Among 9 crystals of space group R3m that contain phosphorus, one is wanted with a minimum direct gap of 1.5 eV, give or take 0.1 eV. The minimum direct gap comes from mBJ calculations in VASP 6.6.1, run for one candidate at a time. Before these calculations, all structures had been relaxed with PBE. The mean atomic mass of each candidate is already known and listed below.

| candidate | mean atomic mass (u) |
|---|---|
| Al3InP4 | 40.0 |
| Al3GaAs3P | 50.8 |
| In2AsP | 83.9 |
| GaInP2 | 61.6 |
| AlInP2 | 50.9 |
| Ga2AsP | 61.3 |
| Zr2Co2SbP | 75.5 |
| Al2AsP | 40.0 |
| B4SbAsP2 | 37.7 |

The choice here is guided by earlier results for crystals of space group R3m that contain phosphorus, where a higher mean atomic mass has mostly come with a smaller minimum direct gap.

Starting with AlInP2, the calculation gives 2.3 eV. To bring the value down, a crystal with a higher mean atomic mass is needed. GaInP2, with a mean atomic mass of 61.6 u, gives 1.5 eV. That is close enough to 1.5 eV, which makes this the crystal the search was after.